Picking one of the crystals that contain iridium by its Debye temperature

We search 9 crystals that contain iridium for a Debye temperature of 413.6 K. The tolerance is 5.0 K. Candidates are calculated one at a time with PBEsol in VASP 6.6.1.

For each candidate, earlier calculations provide the volume per atom. These values are collected below.

| candidate | structure | volume per atom (Å³) |
|---|---|---|
| Hf4CoIr3Sb4 | P-43m | 19.871 |
| AlIr2W | P4/mmm | 14.063 |
| NiIr3 | Cu3Au type | 13.356 |
| PdIr | Pmmm | 14.253 |
| Ir7Sb | Fm-3m | 14.706 |
| In3Ir2 | P-3m1 | 19.198 |
| ScIrSi3 | I4mm | 16.081 |
| IrRu | P4/mmm | 13.697 |
| Pd3Ir | Cu3Au type | 14.345 |

Earlier results for crystals that contain iridium show a trend. Those with a larger volume per atom mostly have a lower Debye temperature. We use this to guide the choice.

We calculate In3Ir2 first. Its Debye temperature is 259.8 K. We are below the target. We pick a crystal with a smaller volume per atom. That is PdIr, with 14.253 Å³, and it gives 377.0 K. Below the target, so we move to a smaller volume per atom. NiIr3 (13.356 Å³) yields 410.5 K. The target was 413.6 K. This crystal meets it, so the search stops here.